The goal is the pressure that brings the minimum direct gap of BaTiO3 (R3m) to 3.375 eV, within 0.006 eV. We calculate with G0W0@PBE in VASP 6.6.1. We take the crystal structures from relaxations carried out with PBEsol. A run is possible at 0, 4, 8 and 16 GPa, and at no setting in between or beyond.

A first run at 0 GPa returns 4.064 eV. A value that is too high at the outermost setting leaves only one direction open. The search therefore tries 8 GPa next and obtains 3.377 eV. That matches the target of 3.375 eV within the tolerance, and the search ends after two runs.